Finding the biaxial strain in the (0001) plane at which MgZnO2 (R-3m) reaches a given minimum direct gap

We seek the biaxial strain in the (0001) plane at which MgZnO2 (R-3m) has a minimum direct gap of 5.425 eV, to within 0.009 eV. The minimum direct gap is calculated with PBE0@PBE using GPAW. All structures had been relaxed with PBE before these calculations were made. Consider only -2.4, -1.6, -0.8 and 0 %, since runs at any other setting are not possible here.

The first run, at 0 %, gives 5.255 eV. At the outermost setting the value is too low. The remaining candidates all lie on one side, and the next is -0.8 %. This run gives 5.317 eV. A linear estimate based on the last two runs gives about -2.19 %. At -2.4 %, the nearest available setting, the result is 5.430 eV. Since this agrees with the target 5.425 eV within the tolerance, the search stops here.